The aim is the pressure that brings the lattice parameter c of NbCu6Mo (P-6m2) to 4.0746 Å, within 0.0020 Å. Calculations with PBEsol in VASP 6.6.1 answer this. Runs exist for 0, 2, 4 and 8 GPa and for no other setting.

A first run at 0 GPa gives 4.1258 Å. Because pressure usually shortens the lattice parameters, a value that is too high calls for 4 GPa. This gives 4.0997 Å. A straight line through the last two runs reaches the target at about 7.8 GPa. The nearest available setting, 8 GPa, gives 4.0758 Å. This lies within tolerance, so the search stops after three runs.